To find at which strain along [001] under uniaxial stress the uniaxial stress of B2PN (P-4m2) comes to 3.9 GPa, within 0.5 GPa, we ran calculations with r2SCAN in VASP 6.6.1. Runs are possible at -1, -0.5, +0.5 and +1 % and at no other setting.

The first run, at +1 %, gives 4.8 GPa. With the result too high, the choice of the next setting follows from the fact that more stretching needs more tensile stress. Running +0.5 % gives 2.4 GPa. No available setting meets the tolerance. The target of 3.9 GPa lies between the results for the neighbouring settings +0.5 % and +1 %, but neither result is close enough. The nearer one is +1 %, at 4.8 GPa. A straight line between the two results reaches 3.9 GPa at about +0.81 %.